### Selection by density within a set of crystals of two elements

This search covers 13 crystals of two elements. The target is a density of 5.75 g/cm³, within 0.50 g/cm³. PBE calculations in the unnamed code are run for one candidate at a time. The known mean atomic mass of each candidate is given in the following table.

| candidate | structure | mean atomic mass (u) |
|---|---|---|
| YN | I4mm | 51 |
| Sr2C | rutile | 62 |
| NaCl | I4_1md | 29 |
| BiTe | P6mm | 168 |
| Rh3Os5 | P1 | 157 |
| Mo5Si | Cmmm | 85 |
| Ga4O | P-6m2 | 59 |
| FePt2 | P-62m | 149 |
| SnO3 | P-1 | 42 |
| Ni2Cu | antifluorite | 60 |
| Pd2Ir | I4/mmm | 135 |
| Be3Tl | P6/mmm | 58 |
| Al2Cu | P4_2/nmc | 39 |

Earlier results indicate a rule for crystals of two elements. Those with a higher mean atomic mass mostly show a higher density. The search relies on this rule.

First, Ni2Cu is calculated. The result is 7.52 g/cm³.

The target is lower than this result. A candidate with a lower mean atomic mass is therefore chosen. SnO3, at 42 u, gives 4.90 g/cm³.

The target is estimated at a mean atomic mass of about 48 u by a straight line through the last two points, and YN, with 51 u, is the closest remaining choice. It gives 5.79 g/cm³.

This is the crystal that was looked for. No further candidates need to be checked.